Which of 16 crystals that contain oxygen has a bulk modulus of 126 GPa, within 7 GPa? We calculate the bulk modulus for one candidate at a time with MACE-MPA-0 in MACE 0.3.16.

Earlier calculations provide the following values of the formation energy for the candidates.

```
candidate      structure  formation energy (eV/atom)
ScAlBi2O6            R-3                       -2.35
Ca2LiReO6          Fm-3m                       -2.38
ZrRuPb2O6          Fm-3m                       -1.85
Be2AlGa3O8            Pm                       -2.44
ZrNbGe2O6           Amm2                       -2.24
Sc2PbB2O7            R32                       -2.77
CaSeO4              Cmcm                       -1.82
NaPd2O3             R-3m                       -0.89
SrNbAl2O6         P4/mmm                       -2.66
Ga2SiO5             Pnma                       -2.35
Zr2HfNb2O10         R-3m                       -3.09
ScAlGa4In2O12         P1                       -2.19
ZnAlGa3CdO8           Cm                       -1.94
TaNbAl2O8           Pnc2                       -3.00
Ba3ZrHfSnO9         Amm2                       -3.08
RbCa4AsO3          P-6m2                       -1.97
```

The search draws on earlier results for crystals that contain oxygen, which show that a higher formation energy mostly comes with a lower bulk modulus.

The first candidate is Ba3ZrHfSnO9, with a bulk modulus of 145 GPa. The result lies above the target. We move to a higher formation energy and take TaNbAl2O8 (-3.00 eV/atom), which yields 217 GPa. With TaNbAl2O8, the result moves the wrong way despite the rule of thumb. Other factors besides the formation energy matter, and the search goes on. Since the value is too high, the next choice is ScAlGa4In2O12, with a higher formation energy of -2.19 eV/atom. The calculation returns 130 GPa. This crystal matches the target of 126 GPa, so no further candidate is needed.